Here 11 crystals of space group P3m1 that contain nitrogen are screened for an elastic constant C13 of 171 GPa, with a tolerance of 6 GPa, by calculating one candidate after the other with PET-OMat-S in UPET 0.3.1. The candidates and their formation energies, as obtained in earlier calculations, are as follows:

| candidate | formation energy (eV/atom) |
|---|---|
| Zr2VCN2 | −1.2822 |
| CrW3CN3 | −0.2826 |
| Al3B3PN5 | −0.8623 |
| CdSnSbN | 0.3530 |
| AlB2PN2 | −0.6318 |
| ScAl2InN4 | −1.0385 |
| ScGa2N3 | −0.8422 |
| ZrTaNb4N6 | −1.0701 |
| GaIn2As2N | −0.0597 |
| ZrVN2 | −1.3572 |
| Ti8Al2C3N3 | −1.1686 |

Earlier results for crystals of space group P3m1 that contain nitrogen show that those with a higher formation energy mostly have a lower elastic constant C13, which helps guide the choice of the next candidate. For the first candidate, Zr2VCN2, the calculated elastic constant C13 is 151 GPa. Being too low, this calls for a candidate with a formation energy that is lower. ZrVN2, at −1.3572 eV/atom, gives 174 GPa. This is the crystal we were looking for, so the search stops here.